The target is a volume per atom of 20.8 Å³, within 0.5 Å³, and the candidates are 10 crystals that contain phosphorus. Calculations with PBE in VASP 6.6.1 are run for one of them at a time. The mean atomic mass is already known for each candidate, as listed below.

<table>
<tr><th>candidate</th><th>structure</th><th>mean atomic mass (u)</th></tr>
<tr><td>AlGaPN</td><td>Pmm2</td><td>35.42</td></tr>
<tr><td>Ga5Sb3AsP</td><td>P1</td><td>81.98</td></tr>
<tr><td>CoNiSi2P2</td><td>R3m</td><td>39.29</td></tr>
<tr><td>Cs2Mn3GeP4</td><td>C222</td><td>62.72</td></tr>
<tr><td>Al3In3Sb4AsP</td><td>Cm</td><td>84.86</td></tr>
<tr><td>Al5GaAs3P3</td><td>Pmm2</td><td>43.53</td></tr>
<tr><td>AlGaIn8As8P2</td><td>Pm</td><td>83.83</td></tr>
<tr><td>PrCoIrP2</td><td>P3_221</td><td>90.80</td></tr>
<tr><td>AlGa2P3</td><td>Cm</td><td>43.23</td></tr>
<tr><td>AlGa3P4</td><td>Cm</td><td>45.01</td></tr>
</table>

For crystals that contain phosphorus, earlier results suggest that where the mean atomic mass is higher, the volume per atom is mostly larger as well. That points us toward the next candidate.

Our first choice is Cs2Mn3GeP4. The result is 23.5 Å³.

We are above the target, so we move to a lower mean atomic mass and take AlGa3P4 (45.01 u). The result is 20.9 Å³.

The search is complete after two runs, since this crystal meets the requirement.